## Matching a target Debye temperature within a set of crystals of space group P6/mmm

The task is to identify which of 8 crystals of space group P6/mmm has a Debye temperature of 293.6 K, within 30.0 K. The Debye temperature is calculated with PBEsol in Quantum ESPRESSO 7.5, one candidate at a time. Values of the volume per atom from earlier calculations are listed below for all candidates.

```
candidate,volume per atom (Å³)
BaPd5,18.816
YGa2,20.233
Mg3TiB8,9.120
SrPd5,18.115
TiB2,8.375
ZrB2,10.076
HfB2,9.755
LiZn2,14.164
```

The choice of candidates is guided by earlier results for crystals of space group P6/mmm, in which a larger volume per atom mostly accompanies a lower Debye temperature.

HfB2 is calculated first. Its Debye temperature is 725.6 K.

Since the result is too high, the search moves to a larger volume per atom. The candidate LiZn2, whose volume per atom is 14.164 Å³, gives 340.3 K.

This is too high, so a crystal with a larger volume per atom is taken next. The choice is SrPd5, with a volume per atom of 18.115 Å³, and it gives 310.0 K.

This crystal therefore meets the target of 293.6 K, and the search concludes after three runs.